The task is to find the share of Ag replaced by In at which Ag2O3 (Fdd2) has a lattice parameter b of 12.791 Å. A result within 0.002 Å counts. We use HSE06 in the unnamed code. We can only run the calculation at a fixed set of settings. These are 0, 8.33, 12.5 and 25 %.

Our starting point is 0 %. There the value is 12.742 Å. We started at the extreme setting. The value was too low. So we can only move in one direction, and 12.5 % comes next. It gives 12.790 Å. That meets the tolerance. No further runs are needed.